The biaxial strain in the (001) plane is varied until the calculated density of Mo (bcc) comes within 0.020 g/cm³ of 10.015 g/cm³. All runs use PBE in Quantum ESPRESSO 7.5. Results may be obtained at -0.75, 0, +0.75 and +1.5 %, but not at intermediate or other settings.

At 0 %, the first run yields 10.117 g/cm³.
At this stage the result was too high. It is known that stretching a crystal usually lowers its density. Accordingly, the search moved to +1.5 %, where the calculated value was 9.912 g/cm³.
Drawing a straight line through the two latest results gives about +0.75 % for the target. The run is made at +0.75 %, the nearest available setting, and yields 10.013 g/cm³.
This result lies within the tolerance, and the search ended.

A complete list of the runs, in the order in which they were made, is given in the table below.

\begin{tabular}{lr}
\hline
strain (\%) & density (g/cm³) \\
\hline
0 & 10.117 \\
1.5 & 9.912 \\
0.75 & 10.013 \\
\hline
\end{tabular}